Matching a target minimum direct gap within crystals that contain cadmium

Search among 11 crystals that contain cadmium for a minimum direct gap of 4.2 eV within 0.1 eV, calculating one candidate at a time with r2SCAN+rVV10 in VASP. Before these runs, each structure was relaxed with PBEsol.

Known mean atomic mass of the candidates:

```
candidate    structure  mean atomic mass (u)
CdAs2           I4_122                  87.4
MgScGa3CdO8        R3m                  37.1
CaCd2SbP          P3m1                  83.5
Cd5PbSe4S2          Cm                  95.8
Cd4HgS5            R3m                  81.1
CsKY2Cd2N4       I-42m                  63.1
ZnCdSnO4        Pmc2_1                  51.5
Cd3HgTe4           R3m                 131.0
ZnCdO2          Pmc2_1                  52.4
CdH2O2              Cm                  29.3
CdSO4           Pmn2_1                  34.7
```

For crystals that contain cadmium, earlier results link a higher mean atomic mass mostly to a smaller minimum direct gap, which guides the next choice.

First candidate: ZnCdO2, minimum direct gap 0.4 eV. The result is too low, so CdSO4 follows, its mean atomic mass lower at 34.7 u. Result 4.2 eV. That meets the target. The search ends with this crystal after two runs.